**The longitudinal speed of sound of crystals with the Heusler structure and selection of a candidate with the target value**

For a set of 10 crystals with the Heusler structure, a candidate with a longitudinal speed of sound of 2.946 km/s, within 0.100 km/s, was sought. The calculations were performed with VASP and PBEsol, one candidate at a time.

Below, the volume per atom known from earlier calculations is tabulated for each of the candidates.

\begin{tabular}{lr}
\hline
candidate & volume per atom (Å³) \\
\hline
RuWSi2 & 13.15 \\
LiAl2Ir & 13.46 \\
Ga2IrRu & 13.51 \\
LuPd2Pb & 18.94 \\
LuTiRu2 & 15.84 \\
ScAlNi2 & 13.40 \\
Cs2HgSe & 37.80 \\
ZrAlCu2 & 14.72 \\
Li2TiAl & 14.47 \\
AlRu2Mo & 13.88 \\
\hline
\end{tabular}

Among crystals with the Heusler structure, a larger volume per atom has been found in earlier results to go mostly with a lower longitudinal speed of sound, and the selection was guided accordingly.

For ScAlNi2, the first candidate, the longitudinal speed of sound was calculated as 6.245 km/s. Since the value exceeded the target, Cs2HgSe, with a larger volume per atom of 37.80 Å³, was calculated next, yielding 2.139 km/s. The result lay below the target. Accordingly, a candidate with a smaller volume per atom was selected, namely LuPd2Pb (18.94 Å³), which gave 3.422 km/s. The search was ended without a match after three runs. From the results obtained and the rule used to guide the search, the wanted crystal would be expected to have a volume per atom between 18.94 Å³ and 37.80 Å³, but none of the untried candidates falls within this interval. The closest value was found for LuPd2Pb, at 3.422 km/s.